The task is to find the pressure at which H4SeCN2 (P2_12_12) has an energy of the first bright exciton of 3.166 eV, within 0.004 eV. The runs use HSE06+BSE in VASP 6.6.1. The crystal structures were relaxed beforehand with a different method, HSE06+D3. Only the following settings are available: 0, 1, 2 and 3 GPa.

First run: 0 GPa, giving 3.536 eV. The first run used a setting at one end of the range. Its result was too high. Only settings on one side remain. The next run uses 2 GPa and gives 3.166 eV. The target was 3.166 eV. This result is within the tolerance, so the search ends.